Finding the share of Zn replaced by Cd that gives ZnO (wurtzite) the wanted density

My target is a density of 6.36 g/cm³ for ZnO (wurtzite), with a tolerance of 0.04 g/cm³. I vary the share of Zn replaced by Cd and calculate each setting with HSE06 in the unnamed plane-wave code. My runs are restricted to 0, 33.3, 66.7, 83.3 and 100 %.

I started at 0 %, which gives 5.66 g/cm³. First run: extreme setting, value too low. Remaining settings lie on one side. Run at 33.3 % gives 6.10 g/cm³. Fitting a line to the last two runs puts the target at about 53 %, so I went to 66.7 % as the nearest setting. It gives 6.38 g/cm³. That is close enough to the target of 6.36 g/cm³, and the search ends here.